The question considered here is which biaxial strain in its plane gives MnBiSbTe4 (single layer) a band gap of 0.28 eV, to within 0.01 eV. It is answered with PBE calculations carried out in GPAW. The set of settings at which calculations were possible is limited to 0, +1.2, +2.4 and +3.6 %.

The first calculation, at 0 %, gives 0.54 eV. A value that is too high at an extreme setting leaves only one direction open. Accordingly, +1.2 % was examined next, and it gave 0.45 eV. A linear estimate from the last two runs places the target near +3.5 %. The closest setting that can be used is +3.6 %, and there the value is 0.28 eV. This value meets the target of 0.28 eV within the tolerance, so no further runs are required.